The band gap of crystals that contain aluminium and a search for a chosen value

We are looking for a crystal among 8 crystals that contain aluminium whose band gap is 3.66 eV to within 0.10 eV. The band gap is calculated for one candidate after another, using rVV10 in Quantum ESPRESSO. Keep in mind that a different method, PBE, was used to relax the crystal structures before these calculations were done.

The table below gives the known mean atomic mass of each candidate.

\begin{tabular}{lrr}
\hline
candidate & structure & mean atomic mass (u) \\
\hline
ZnAl2P2I2 & C2 & 62.16 \\
Sc2AlN3 & Immm & 26.49 \\
Hf5Al2C3 & R-3m & 98.24 \\
BaSrAl8 & C2/m & 44.08 \\
AlGaSbP & Pmm2 & 62.36 \\
Al5BN6 & P1 & 19.15 \\
Al10GaBN12 & P1 & 21.60 \\
AlGaIn2Te2S2 & C2 & 80.71 \\
\hline
\end{tabular}

Among crystals that contain aluminium, earlier results show that the band gap is mostly smaller when the mean atomic mass is higher. This guided which candidate we tried.

We begin the search with AlGaIn2Te2S2 and obtain a band gap of 0.45 eV. We need to bring the value up, so the next crystal should have a lower mean atomic mass. We pick Al10GaBN12 (21.60 u) and get 3.65 eV. That matches the target of 3.66 eV, and so this crystal is the one sought. The search took two runs in total.